**Finding the pressure at which Ti2SN2 (Cmc2_1) reaches a target lattice parameter c**

Problem: for Ti2SN2 (Cmc2_1), which pressure brings the lattice parameter c to 5.111 Å within 0.020 Å? Each trial is an LDA calculation in SIESTA 5.4.2. The search is restricted to 0, 2, 4 and 8 GPa, since no other settings can be run.

We begin at 0 GPa and obtain 5.220 Å. Because pressure usually shortens the lattice parameters, a result that is too high calls for 2 GPa next. It gives 5.155 Å. Drawing a straight line through the last two points puts the target near 3.4 GPa. We run the nearest setting, 4 GPa, and get 5.109 Å. This lies within the tolerance, so the search ends after three runs.